The strain along [11-20] under uniaxial stress at which AgBiS2 (R-3m) reaches a set minimum optical phonon frequency

The minimum optical phonon frequency of AgBiS2 (R-3m) depends on the strain along [11-20] under uniaxial stress. The aim is a value of 67.95 cm⁻¹, within 0.50 cm⁻¹. The runs use PBEsol in VASP 6.6.1. Calculations are available only at 0, +1.2, +2.4 and +3.6 %.

At +3.6 %, the first run gives 59.16 cm⁻¹. The first run used an extreme setting. Its value was too low. Only settings on one side remain. The next run uses +2.4 %. It gives 64.04 cm⁻¹.

The straight line through the last two points gives +1.4 %. The nearest possible setting is +1.2 %. There the value is 67.72 cm⁻¹. The tolerance is met. The search took three runs in total.